Volume per atom of Y2Sc5N7 (R-3m) as a function of biaxial strain in the (0001) plane

Target: a volume per atom of 11.731 Å³ ± 0.020 Å³ for Y2Sc5N7 (R-3m). Parameter varied: biaxial strain in the (0001) plane. Method: PET-OMAD-S, UPET 0.3.1. The protocol allows calculations at -2.25, -1.5, -0.75 and 0 % and at no intermediate or further settings.

An initial run at 0 % returns 12.017 Å³.

The current result is too high. It is known that stretching a crystal usually gives it more volume, so the search moves to −1.5 %, where the value is 11.736 Å³. The result agrees with the target of 11.731 Å³ to within the tolerance, so the search is complete after two runs.